The task is to find out at which biaxial strain in the (0001) plane the isotopically pure lattice thermal conductivity at 300 K of ZnS (wurtzite) equals 19.4 W/(m K), within 0.8 W/(m K), using calculations with PET-OMat-S in UPET. We can only run the calculations at the following settings: 0, +1, +2 and +3 %. Values in between are not available.

We start at 0 % and get 35.2 W/(m K).

Here is what we know so far: the first run used the end of the range, and its value is too high. The remaining settings all lie on one side of it. Trying +2 % next, we get 24.1 W/(m K).

A linear estimate based on the last two runs points to about +2.8 %. At +3 %, the nearest available setting, the result is 19.4 W/(m K).

Good, that lies within the tolerance of the target value. The search ends here.

The table below lists every run described above, in the order in which it was made.

| strain (%) | lattice thermal conductivity at 300 K, single isotopes (W/(m K)) |
|---|---|
| 0 | 35.2 |
| 2 | 24.1 |
| 3 | 19.4 |